# Search among films with (110) faces for a crystal with the wanted electron affinity

Among 10 films with (110) faces, we look for one whose electron affinity equals 3.62 eV, within 0.06 eV, calculating one candidate after another with PBEsol in GPAW. The crystal structures come from a prior relaxation with r2SCAN. Earlier calculations give the band gap of each candidate, as listed below.

| candidate | crystal structure | film | band gap (eV) |
|---|---|---|---|
| Na2Se(110) | antifluorite | 9.7 Å | 2.051 |
| TiRhAs(110) | half-Heusler | 8.2 Å | 0.153 |
| InSb(110) | zinc blende | 4.7 Å | 1.123 |
| CaC2(110) | I4/mmm | 16.2 Å | 1.348 |
| LiSi2N3(110) | Cmc2_1 | 13.8 Å | 3.655 |
| NaLuSeS(110) | I4_1md | 11.9 Å | 2.080 |
| ZrSeS(110) | Imma | 10.7 Å | 0.553 |
| SrMgSe2(110) | P4/mmm | 5.9 Å | 1.403 |
| LiInO2(110) | I4_1/amd | 4.6 Å | 1.022 |
| MgTe(110) | rock salt | 8.4 Å | 0.879 |

For films with (110) faces, earlier results indicate that the band gap and the electron affinity mostly move in opposite directions. The search therefore picks candidates by their band gap.

The first candidate is LiSi2N3(110), with an electron affinity of 1.70 eV. The result lies below the target. We move to a smaller band gap and take Na2Se(110) (2.051 eV), which yields 2.56 eV. Since the value is too low, the next choice is LiInO2(110), with a smaller band gap of 1.022 eV. The calculation returns 3.93 eV. We next calculate CaC2(110), whose band gap of 1.348 eV lies nearest to the estimate of about 1.255 eV from a straight line through the last two results. It gives 3.63 eV. This meets the target of 3.62 eV, and the search stops after four runs.